In this exercise, the density of states near the Fermi level of 8 films that contain nitrogen is calculated candidate by candidate with r2SCAN in the unnamed code, until one is found at 0.669 states/eV per atom within 0.010 states/eV per atom. Earlier work has established the mean nearest-neighbour distance of all candidates. The values are as follows.

| candidate | crystal structure | film | mean nearest-neighbour distance (Å) |
|---|---|---|---|
| Hf2Ti2C3N(11-20) | R-3m | 7.9 Å | 2.12 |
| ThN(001) | rock salt | 10.2 Å | 2.40 |
| HfN(10-10) | NiAs type | 10.8 Å | 2.22 |
| Hf2NbVN4(010) | Cm | 4.7 Å | 2.06 |
| Hf2TiN3(100) | P2_1/m | 16.2 Å | 2.13 |
| VMoN2(11-20) | P-6m2 | 5.6 Å | 2.00 |
| Ta2CN(110) | Cmc2_1 | 4.1 Å | 2.08 |
| HfTiNbN3(11-20) | P3m1 | 4.6 Å | 2.08 |

Earlier results for films that contain nitrogen show that those with a larger mean nearest-neighbour distance mostly have a lower density of states near the Fermi level. This guides the choice of the next candidate.

1. We begin with Hf2TiN3(100), for which the calculation gives 0.394 states/eV per atom.
2. The result falls short of the target. We therefore turn to VMoN2(11-20), whose mean nearest-neighbour distance is smaller at 2.00 Å, and obtain 0.663 states/eV per atom.

This meets the requirement, and the search is complete after two runs.